Finding the strain along [100] under uniaxial stress that gives TiCu (P4/mmm) the wanted Fermi velocity

So, for TiCu (P4/mmm), we're looking for the strain along [100] under uniaxial stress where the Fermi velocity comes out at 4.244 ×10⁵ m/s, within 0.030 ×10⁵ m/s. Each run is an r2SCAN calculation in the unnamed code. Before guessing, remember that the setting can only be 0, +1.2, +2.4 and +3.6 %, because those are the runs we are able to do.

We start at +1.2 % and get 3.988 ×10⁵ m/s.

Too low, then. With a single point there's no telling which direction helps, so we try +2.4 % and get 4.241 ×10⁵ m/s. That is within the tolerance, so we stop.